Problem: which of 15 crystals that contain selenium has a minimum direct gap of 0.693 eV, within 0.100 eV? The minimum direct gap is calculated with G0W0@PBE in VASP 6.6.1, one candidate at a time. All structures come from an earlier relaxation with r2SCAN, a different method. Known in advance is the mean atomic mass of every candidate:

| candidate | mean atomic mass (u) |
|---|---|
| Zr3TiSe2O6 (Pm) | 47.96 |
| CdSe (zinc blende) | 95.69 |
| Cd2SeS (P-4m2) | 83.96 |
| TaCu3Se4 (P-43m) | 85.93 |
| BaSe (rock salt) | 108.15 |
| Na3SbSeS3 (R3m) | 45.74 |
| FeSe2 (Pnnm) | 71.26 |
| ZnHgSeS (P3m1) | 94.25 |
| SnPbSeS (R3m) | 109.24 |
| PbSe (rock salt) | 143.09 |
| CsAuSe (Cmcm) | 136.28 |
| MgSe (rock salt) | 51.64 |
| SrSe (rock salt) | 83.30 |
| CaSe (rock salt) | 59.52 |
| Rb2Se (antifluorite) | 83.30 |

For crystals that contain selenium, earlier results suggest that a higher mean atomic mass mostly comes with a smaller minimum direct gap. The candidates are picked with this in mind.

For CaSe, the first candidate, the calculation gives 4.593 eV. That is too high, so a crystal with a higher mean atomic mass comes next: CsAuSe, with a mean atomic mass of 136.28 u. It gives 3.140 eV. The result lies above the target, so PbSe, whose mean atomic mass is higher at 143.09 u, is tried. It gives 0.727 eV. The search therefore ends here, after three runs, with the crystal that reaches 0.693 eV.